The goal is a crystal with a density of 2.86 g/cm³, within 0.10 g/cm³, from among 12 crystals that contain magnesium. Each candidate is computed separately using SevenNet-l3i5 in SevenNet. The table gives the known mean atomic mass for every candidate.

```
candidate          mean atomic mass (u)
MgBeSi2As4 (I-4)                  48.65
Mg2Co (P6_222)                    35.85
Sr2MgWO6 (Fm-3m)                  47.94
MgAl2 (P-3m1)                     26.09
MgGeO3 (C2/c)                     28.99
MgSe (rock salt)                  51.64
MgAu (CsCl type)                 110.64
Mg2SO (P4/mmm)                    24.17
Mg2Cd2SeS3 (P3m1)                 56.07
Mg2NbAlO6 (Fm-3m)                 26.45
MgCd3Cu2O6 (P3m1)                 48.72
MgZnSnO4 (Imma)                   38.91
```

Previous results for crystals that contain magnesium relate the two properties. Those with a higher mean atomic mass mostly have a higher density, and this directs the choice.

The search starts with MgGeO3, which gives 4.26 g/cm³. The value lies above the target. Next comes Mg2SO, which has a lower mean atomic mass, namely 24.17 u, and gives 2.90 g/cm³. The result matches the target of 2.86 g/cm³ within the tolerance. This crystal is the one looked for.